## Finding the pressure that gives Al4Cu11Ag (P-4m2) a set lattice parameter c

Goal: a lattice parameter c of 14.951 Å ± 0.020 Å for Al4Cu11Ag (P-4m2), by varying the pressure. Calculations: PBE, GPAW. Runs are possible only at 0, 3, 6 and 9 GPa.

The first run, at 0 GPa, gives 15.283 Å.

So far the value is too high, and pressure usually shortens the lattice parameters. This points to 6 GPa, giving 15.054 Å.

A straight line through the last two runs reaches the target near 8.7 GPa. The nearest available setting, 9 GPa, gives 14.957 Å.

This lies within the tolerance. Done after three runs.